Which of the films that contain aluminium has the surface energy we want

We search 11 films that contain aluminium for a surface energy of 0.47 J/m², within 0.06 J/m², calculating one candidate at a time with PET-MAD-S 1.6+D3(BJ) in UPET 0.3.1.

Earlier calculations already give the mean nearest-neighbour distance of each candidate, so we list them here.

```
candidate          crystal structure    film  mean nearest-neighbour distance (Å)
Al2In2BAs5(010)                   Cm   6.0 Å                               2.3259
AlAgTe2(110)                   I-42d  13.2 Å                               2.6303
Al2InSb3(11-20)                 P3m1   9.0 Å                               2.6747
AlGa2InSb4(11-20)               P3m1   8.8 Å                               2.6547
Al2O3(0001)                     R-3c  13.1 Å                               1.8088
Al2In2AsN3(010)                   Cm   5.3 Å                               1.9798
AlInSbAs(11-20)                 P3m1   4.3 Å                               2.5033
AlGa4P5(11-20)                   R3m   5.8 Å                               2.3249
InAlN2(110)                    I-42d   5.0 Å                               1.8788
AlInAs2(11-20)                   R3m   8.4 Å                               2.4767
InAlSb2(11-20)                   R3m   6.8 Å                               2.6864
```

Earlier results for films that contain aluminium show that those with a larger mean nearest-neighbour distance mostly have a lower surface energy. We use that to pick which candidate to try.

We start with Al2In2BAs5(010), and its surface energy comes out at 0.83 J/m².

That is too high, so we pick a crystal with a larger mean nearest-neighbour distance: AlInSbAs(11-20), at 2.5033 Å, which gives 0.59 J/m².

If we draw a straight line through the last two points, the target sits near a mean nearest-neighbour distance of 2.5920 Å. The closest remaining candidate is AlAgTe2(110), at 2.6303 Å, and it gives 0.46 J/m².

That matches what we want, so this crystal is our answer.